Maximum gap near the Fermi level as a criterion for choosing among arsenic-doped crystals

Among 10 arsenic-doped crystals, one is sought whose maximum gap near the Fermi level equals 2.349 eV to within 0.090 eV. Candidates are calculated in turn with HSE06, using the unnamed code.

The table below gives, for each candidate, the change in volume per atom obtained in earlier calculations.

| candidate | crystal structure | defect | change in volume (%) |
|---|---|---|---|
| SnO2 | P4_2/mnm | As-doped, cell of 24 atoms | 7.084 |
| AgInTe2 | I-42d | As-doped, cell of 32 atoms | -1.637 |
| InGaZnO4 | R3m | As-doped, cell of 28 atoms | 1.133 |
| MgSiN2 | Pna2_1 | As-doped, cell of 32 atoms | 5.265 |
| Cu2HgSiTe4 | I-42m | As-doped, cell of 32 atoms | -1.610 |
| BaTiO3 | Amm2 | As-doped, cell of 40 atoms | 6.715 |
| MgGeN2 | Pna2_1 | As-doped, cell of 32 atoms | 5.113 |
| BiSeO | I4/mmm | As-doped, cell of 30 atoms | 0.103 |
| AlSiP3 | Pnma | As-doped, cell of 40 atoms | 0.472 |
| BaAl2Se2S2 | Cccm | As-doped, cell of 28 atoms | 0.816 |

The choice follows a trend seen in earlier results for arsenic-doped crystals, in which a larger change in volume per atom mostly goes with a larger maximum gap near the Fermi level.

1. Starting with As-doped BaAl2Se2S2, one obtains a maximum gap near the Fermi level of 2.086 eV.
2. The value lies below the target. The search therefore turns to As-doped InGaZnO4, whose change in volume per atom of 1.133 % is larger, and obtains 2.307 eV.

Since this result is within the tolerance, the crystal in question is the one looked for.